Our goal here: a mean nearest-neighbour distance of 2.04 Å for Li2O (antifluorite), within 0.01 Å, by choosing the right share of Li replaced by Na. All runs are done with PBE in ABINIT 10.8.3. The settings we are able to run are 0, 12.5, 62.5, 87.5 and 100 %, and no others.

Our starting point is 87.5 %, with a result of 2.37 Å. We are above the target and do not yet know which way to go, so we also run at 100 %. That gives 2.43 Å.

A straight line through the last two runs reaches the target at about 19 %. The nearest setting available is 12.5 %, which gives 2.04 Å. That falls within the tolerance, so the search is finished.